At which share of Sb replaced by As does the density of AlGa2InSb4 (Pm) reach 5.23 g/cm³, within 0.01 g/cm³? Calculations with r2SCAN in the unnamed code answer this. The available runs use 0, 25, 50, 75 and 100 %, and nothing lies in between.

A first run at 50 % returns 5.15 g/cm³. Too low, and with only one run we cannot yet choose a direction. At 0 %, the second run yields 5.23 g/cm³. This meets the target of 5.23 g/cm³ within the tolerance, after two runs in total.